A crystal with a chosen volume per atom among crystals of space group Cm

Among 13 crystals of space group Cm, which one has a volume per atom of 12.48 Å³ to within 0.60 Å³? I find out by calculating candidates one by one with PBE, in VASP. I list the candidates with their mean atomic mass, which is known in advance.

```json
[
  {"candidate": "MgCdSn3Se5", "mean atomic mass (u)": 88.8},
  {"candidate": "Cu3I2Br", "mean atomic mass (u)": 87.4},
  {"candidate": "SrSiGe2S5", "mean atomic mass (u)": 46.8},
  {"candidate": "MgSn5O6", "mean atomic mass (u)": 59.5},
  {"candidate": "In8SbAs6P", "mean atomic mass (u)": 95.1},
  {"candidate": "GeSnTeS", "mean atomic mass (u)": 87.8},
  {"candidate": "Ni5Pd3Si8", "mean atomic mass (u)": 52.3},
  {"candidate": "Hf2TiSi3C6", "mean atomic mass (u)": 46.8},
  {"candidate": "Li4SiGeSe6", "mean atomic mass (u)": 50.2},
  {"candidate": "VCrH", "mean atomic mass (u)": 34.6},
  {"candidate": "Al3In3As2P4", "mean atomic mass (u)": 58.3},
  {"candidate": "MgZn4O5", "mean atomic mass (u)": 36.6},
  {"candidate": "SiGe2SnS5", "mean atomic mass (u)": 50.3}
]
```

In earlier results for crystals of space group Cm, crystals with a higher mean atomic mass mostly had a larger volume per atom. I rely on this when picking the next candidate.

A first calculation, for VCrH, gives a volume per atom of 9.02 Å³. Too low. I therefore pick SrSiGe2S5, whose mean atomic mass is higher at 46.8 u, and obtain 22.90 Å³. A straight line through the last two results puts the target at a mean atomic mass of about 37.6 u. Of the candidates left, MgZn4O5 comes nearest with 36.6 u, and it gives 12.34 Å³. This is the crystal I was looking for.